### Matching a target formation energy within a set of crystals that contain hafnium

Among 9 crystals that contain hafnium, one with a formation energy within 0.0700 eV/atom of −2.7047 eV/atom is sought. Calculations are performed with RPBE in SIESTA for a single candidate at a time. The candidates are listed below together with their mean atomic mass, which is known beforehand.

| candidate | mean atomic mass (u) |
|---|---|
| HfNbO4 (P-4m2) | 56 |
| Zr3HfTiN5 (Imm2) | 57 |
| RbLaHf2O6 (P4/mmm) | 68 |
| Hf3TiO8 (Cmmm) | 59 |
| HfSiSnO6 (P2) | 47 |
| Hf3NbN4 (R-3m) | 86 |
| HfN (rock salt) | 96 |
| Sr3ZrHf2O9 (Cmmm) | 57 |
| Hf2Au (I4/mmm) | 185 |

The choice of candidates is guided by earlier results for crystals that contain hafnium, in which a higher mean atomic mass mostly accompanies a higher formation energy. Hf3NbN4 is calculated first. Its formation energy is −1.5676 eV/atom. The value is above the target. A lower mean atomic mass is therefore sought, and HfNbO4 (56 u) is calculated next, giving −2.7512 eV/atom. This result matches the target within the tolerance, so the crystal is the one being looked for. The search required two runs.